Tuning the minimum direct gap of Zr3HfO8 (Pmmm) by varying the pressure

This section finds the pressure that gives Zr3HfO8 (Pmmm) a minimum direct gap of 3.463 eV, within 0.006 eV. All runs used PBE as implemented in GPAW 26.7.0. Only 0, 3, 6 and 9 GPa are available as settings for the runs.

A first calculation at 0 GPa yields 3.382 eV. The result of the first run was too low. That run used a setting at the end of the range, so only one side was left to search. With 6 GPa, the value was 3.447 eV. We went further in the same direction, to 9 GPa. This gives 3.477 eV. 6 GPa and 9 GPa are adjacent settings, and the target of 3.463 eV falls between their results. Neither result lies within the tolerance. The search therefore ends without a match. The nearest result is 3.477 eV, from 9 GPa. By linear interpolation, the target would be reached near 7.6 GPa.

The following table gives every run, in the order in which it was carried out.

```
pressure (GPa)  minimum direct gap (eV)
0                                 3.382
6                                 3.447
9                                 3.477
```